# Which biaxial strain in the (001) plane gives TiSi2O6 (C2) the wanted band gap

The task was to set the biaxial strain in the (001) plane so that TiSi2O6 (C2) had a band gap of 4.288 eV, within 0.006 eV. Calculations with PBEsol in GPAW answered it. We could run the calculations at -1.6, -0.8, 0, +0.8 and +1.6 % and at no other settings.

The search began at -1.6 %, which gave 4.349 eV. The first run had used the setting at one end of the range. Its result was too high. Only settings on one side were left. The next was 0 %. It gave 4.290 eV. The result was close enough to the target of 4.288 eV. The search ended after two runs.